Goal: a density of 7.762 g/cm³ for WS2 (P6_3/mmc), within 0.010 g/cm³, by tuning the strain along [11-20] under uniaxial stress. Calculations: PBE+D3(BJ) in GPAW. For this, I am restricted to runs at -2.4, -1.2, 0, +1.2 and +2.4 %.

The first run, at +1.2 %, gives 7.827 g/cm³.

Result is too high. From physics, stretching a crystal usually lowers its density. Next I ran +2.4 %, and it gave 7.769 g/cm³.

Close enough to 7.762 g/cm³. Search done.